Which of 8 crystals that contain tantalum has a mean nearest-neighbour distance of 2.54 Å, within 0.02 Å? I calculate the mean nearest-neighbour distance candidate by candidate with PBEsol in VASP.

For every candidate I already have the mean atomic mass:

\begin{tabular}{lrr}
\hline
candidate & structure & mean atomic mass (u) \\
\hline
Y3TaO7 & C222\_1 & 51 \\
TiTaNb2N4 & P4/mmm & 59 \\
HfTaMo2 & P4/mmm & 138 \\
Ta4VN5 & I4/m & 84 \\
TaNb2N3 & I4/mmm & 68 \\
TaCo2Ni & R-3m & 89 \\
Ta3WMo2N6 & P3 & 84 \\
Ta2CoRu & P4/mmm & 130 \\
\hline
\end{tabular}

I guide the choice by a trend seen in earlier results for crystals that contain tantalum: those with a higher mean atomic mass mostly have a larger mean nearest-neighbour distance.

Run 1: Y3TaO7, with a mean nearest-neighbour distance of 2.09 Å.

The value is below the target. I move to TaCo2Ni, whose mean atomic mass is higher (89 u), and obtain 2.46 Å.

Too low. The next candidate has a higher mean atomic mass: Ta2CoRu (130 u). The result is 2.65 Å.

Outcome: no crystal found. The window for the mean atomic mass set by the results and the search rule runs from 89 u to 130 u, and I have no untried candidate inside it. Closest result: TaCo2Ni, 2.46 Å.